The target is a maximum zone-centre phonon frequency without LO shift of 316.9 cm⁻¹, within 4.0 cm⁻¹. The candidates are 13 crystals of the CsCl type. One candidate at a time is calculated with PET-OMat-S in UPET. Each candidate has a volume per atom from earlier calculations. These values are collected in the table.

```
candidate  volume per atom (Å³)
ZrOs                       17.7
ZnNi                       12.0
InRh                       17.0
InRu                       16.9
TaMo                       16.8
CuAg                       14.8
ScAg                       20.3
FeSi                       10.5
SrHg                       32.3
InIr                       17.2
GaNi                       12.4
MgCu                       15.5
VMn                        11.9
```

Earlier results for crystals of the CsCl type show a trend. Those with a larger volume per atom mostly have a lower maximum zone-centre phonon frequency without LO shift. This guides the choice of candidate.

For GaNi, the first candidate, the maximum zone-centre phonon frequency without LO shift is 202.1 cm⁻¹.

This is below the target. The next candidate should have a smaller volume per atom. The choice is FeSi (10.5 Å³), which gives 314.6 cm⁻¹.

This crystal is the one that was looked for.